Calculations with HSE06 in the unnamed plane-wave code were used to find, among 9 tantalum-doped crystals, one whose maximum gap near the Fermi level is 2.944 eV, within 0.100 eV. One candidate was calculated at a time. From earlier calculations, the following values of change in volume per atom are available for the candidates:

| candidate | crystal structure | defect | change in volume (%) |
|---|---|---|---|
| InP | wurtzite | Ta-doped, cell of 36 atoms | −0.37 |
| BiFeO3 | R3c | Ta-doped, cell of 40 atoms | −0.20 |
| GeO2 | P4_2/mnm | Ta-doped, cell of 48 atoms | 2.45 |
| Ca2Sn3O8 | C2/m | Ta-doped, cell of 26 atoms | 1.01 |
| Cu2ZnSnS4 | I-4 | Ta-doped, cell of 32 atoms | −0.62 |
| LaVO4 | P2_1/c | Ta-doped, cell of 24 atoms | 1.88 |
| SrTiO3 | I4/mcm | Ta-doped, cell of 40 atoms | 0.50 |
| HfNb3O6 | R-3 | Ta-doped, cell of 40 atoms | −0.55 |
| CdGeP2 | I-42d | Ta-doped, cell of 32 atoms | 0.99 |

In the search, use was made of earlier results for tantalum-doped crystals, which show that a larger maximum gap near the Fermi level is mostly found together with a larger change in volume per atom.

A value of 3.879 eV was obtained for Ta-doped Ca2Sn3O8, the first candidate. Too high a result was obtained, and the next candidate, Ta-doped BiFeO3, was picked for its smaller change in volume per atom of −0.20 %. Its result is 1.742 eV. From a straight line through the last two results, a change in volume per atom of about 0.48 % would be needed. Ta-doped SrTiO3, with 0.50 %, is the closest of those left and gave 2.930 eV. The target of 2.944 eV is met within the tolerance, so this crystal is the one that was sought.